Among 10 crystals of space group Cm, one is sought whose Debye temperature equals 448.9 K within 10.0 K. The candidates are calculated one after the other with PET-OMat-S in UPET.

The mean nearest-neighbour distance of each candidate is known from earlier calculations and is listed below.

| candidate | mean nearest-neighbour distance (Å) |
|---|---|
| MnCdSe2 | 2.58 |
| Ga4In2As3N3 | 2.16 |
| Al2Co4Si3Ge | 2.32 |
| TaAl2Co3 | 2.47 |
| Ta5Nb5Ge6 | 2.64 |
| Ta2NbW3C6 | 2.22 |
| ScInC3N6 | 1.40 |
| Al2Ga3SbAs3P | 2.47 |
| Zr5Hf2CN6 | 2.26 |
| Ag4TeSe3S2 | 2.66 |

The choice is guided by earlier results for crystals of space group Cm: where the mean nearest-neighbour distance is larger, the Debye temperature mostly takes a smaller value.

Starting with MnCdSe2, the calculated Debye temperature is 179.6 K.

As the value falls short of the target, the next candidate should have a smaller mean nearest-neighbour distance. This is Ga4In2As3N3, at 2.16 Å, which gives 335.3 K.

The result lies below the target. The next choice is therefore ScInC3N6, whose mean nearest-neighbour distance of 1.40 Å is smaller. Its result is 465.1 K.

Since the required mean nearest-neighbour distance should lie between 1.40 Å and 2.16 Å, as the results and the guiding rule indicate, and since no untried candidate has a mean nearest-neighbour distance in that interval, the search closes without a result. The closest value found was ScInC3N6's, 465.1 K.